Problem: determine the strain along [111] under uniaxial stress that gives MnCoRhGe (F-43m) a density of 9.692 g/cm³ ± 0.008 g/cm³. Method: PBEsol, as run in VASP. The admissible settings are -2, -1, 0, +1 and +2 %, and no values between them are computed.

At 0 %, the starting point, the result is 9.611 g/cm³. The current value is too low, and stretching a crystal usually lowers its density. Accordingly, −1 % is chosen next. It gives 9.652 g/cm³. A straight line through the last two points puts the target near −2.0 %. We run at −2 %, the nearest available setting, and obtain 9.695 g/cm³. This is within the tolerance, so the search ends.